### Finding the biaxial strain in the (001) plane at which MgZn3Te4 (Amm2) reaches a target minimum direct gap

To find the biaxial strain in the (001) plane at which the minimum direct gap of MgZn3Te4 (Amm2) is 1.245 eV, within 0.001 eV, I ran a series of calculations with PBEsol in Quantum ESPRESSO 7.5. The settings open to us are -0.75, 0, +0.75 and +1.5 %, and no other values can be run.

The first run, at 0 %, gave 1.243 eV. The value was too low. A single run says nothing about the direction, so the second run went to +0.75 %, where the result was 1.197 eV. This was in the wrong direction, so I switched to -0.75 %, on the other side, and got 1.245 eV. Since this lies within the tolerance, the search was complete after three runs.